The search covers 13 crystals of space group P4/mmm for a maximum zone-centre phonon frequency without LO shift of 1852.99 cm⁻¹ ± 40.00 cm⁻¹. Each candidate is calculated separately with PET-MAD-S 1.6 in UPET.

The candidates and their volumes per atom, from earlier calculations:

| candidate | volume per atom (Å³) |
|---|---|
| AlTlAs2 | 22.474 |
| Zn2CoAg | 13.426 |
| AlH2F | 10.202 |
| BaSrLi2H6 | 11.857 |
| IrWO6 | 13.441 |
| MgPbS2 | 22.910 |
| TiAlPt2 | 14.815 |
| NaInICl | 34.409 |
| ZrHfN2 | 11.891 |
| NbRuN2 | 10.265 |
| Ag2ClF | 18.220 |
| Zn2SnPCl3 | 21.923 |
| Cu2RuMo | 13.249 |

The choice is guided by earlier results for crystals of space group P4/mmm: where the volume per atom is larger, the maximum zone-centre phonon frequency without LO shift is mostly lower. The search starts with NbRuN2: maximum zone-centre phonon frequency without LO shift is 419.79 cm⁻¹. The result is below target. Next is AlH2F, with a smaller volume per atom of 10.202 Å³, giving 1876.24 cm⁻¹. This is close enough to 1852.99 cm⁻¹. The crystal sought has been found after two runs.